The density of Sb (R-3m) is to reach 6.93 g/cm³ within 0.03 g/cm³. The pressure needed is found by calculations with PBEsol in VASP 6.6.1. Of all settings, only 0, 1, 2, 3 and 4 GPa can be used for runs.

The first run, at 0 GPa, gives 6.77 g/cm³. As pressure raises the density, a value that is too low points to 1 GPa. That run gives 6.91 g/cm³. The search is complete after two runs, as this result lies within tolerance.